## The biaxial strain in the (100) plane that gives CdPb3Te4 (Imma) a chosen minimum direct gap

The target is a minimum direct gap of 1.61 eV for CdPb3Te4 (Imma), within 0.01 eV. The setting to vary is biaxial strain in the (100) plane. Each run uses B3LYP in VASP 6.6.1. The structures came from an earlier relaxation. That relaxation used r2SCAN. The settings at which a calculation may be performed are restricted to -2.4, -1.6, -0.8 and 0 %.

At −1.6 %, the first run yields 1.57 eV.

The value is below the target. The direction is not yet known. A second run at −2.4 % gives 1.53 eV.

The last two runs give a straight line. That line hits the target at roughly −0.80 %. So the next run is at −0.8 %. It yields 1.61 eV.

The target is 1.61 eV, and this is within the tolerance. We stop here.